The question is which pressure brings the lattice parameter a of Si2Ge5C3 (Cm) to 20.89 Å, with a tolerance of 0.02 Å. It is answered with r2SCAN calculations in VASP. The available settings are limited to 0, 4, 8 and 12 GPa.

The first run, at 0 GPa, gives 21.09 Å. The value so far is too high. Since pressure usually shortens the lattice parameters, the next setting is 8 GPa, which gives 20.90 Å. The result lies close enough to the target of 20.89 Å, so no further run is needed.